My goal was a mean nearest-neighbour distance of 2.7007 Å for Ti2Sn (P6_3/mmc), within 0.0030 Å, by adjusting the pressure. I did the calculations in GPAW at the PBEsol level. I can't choose the setting freely. The runs can be done at 0, 2.5, 5, 7.5 and 10 GPa and at no other values.

The first calculation was at 10 GPa. It came out at 2.6703 Å. The last result was too low, and since pressure usually brings the atoms closer together, 7.5 GPa was the sensible next setting. That run gave 2.6841 Å.

From a linear estimate based on the last two results, the target should lie near 4.5 GPa. I ran the closest available setting, 5 GPa, and got 2.6988 Å. Close enough to the target, so I stopped here.